Using PBE in Quantum ESPRESSO, we search 13 films with (110) faces for one with an ionisation energy of 6.821 eV, allowing a deviation of 0.100 eV. Candidates are calculated one at a time.

From earlier calculations, the candidates have the following values of mean nearest-neighbour distance.

| candidate | crystal structure | film | mean nearest-neighbour distance (Å) |
|---|---|---|---|
| CaO(110) | rock salt | 5.1 Å | 2.34 |
| Na6HgPb2O6(110) | – | 7 Å, Pb at the surface | 2.21 |
| Si5S8O2(110) | – | 10 Å, O at the surface | 1.98 |
| SiS2(110) | I-42d | 10.0 Å | 2.09 |
| ZrHfO4(110) | I4_1/a | 5.4 Å | 2.07 |
| ZnSe(110) | zinc blende | 12.2 Å | 2.44 |
| AgPS3(110) | C2/m | 22.6 Å | 2.15 |
| YSc2AlN4(110) | – | 10 Å, Al at the surface | 2.13 |
| BeS(110) | zinc blende | 8.6 Å | 2.06 |
| InSb(110) | zinc blende | 14.1 Å | 2.86 |
| YScN2(110) | P4/mmm | 7.1 Å | 2.27 |
| CsTlICl(110) | P4mm | 7.0 Å | 3.15 |
| Sn4PbTe5(110) | I4/mmm | 9.7 Å | 3.13 |

The choice of candidate is guided by earlier results for films with (110) faces, in which a larger mean nearest-neighbour distance mostly came with a lower ionisation energy.

1. A first calculation for CsTlICl(110) gives 5.031 eV.
2. Too low. The next choice is ZnSe(110), with a smaller mean nearest-neighbour distance of 2.44 Å, and it yields 5.690 eV.
3. Since the result is below the target, we look for a smaller mean nearest-neighbour distance. SiS2(110), at 2.09 Å, gives 6.753 eV.

Since this is close enough to 6.821 eV, we have found the crystal and stop here after three runs.